### Finding the isotropic strain that gives Cu2ZnSnS4 (I-4) the wanted band gap

Using PBEsol in the unnamed code, we look for the isotropic strain at which Cu2ZnSnS4 (I-4) reaches a band gap of 0.18 eV, allowing 0.01 eV either way. The available settings are -3, -2.25, -1.5, -0.75 and 0 %, and no others can be run.

Starting at 0 %, we get 0.11 eV. With the first run at one end of the range and its value too low, the remaining choices all lie on one side. Running -0.75 % gives 0.17 eV. This is close enough to the target of 0.18 eV, which ends the search after two runs.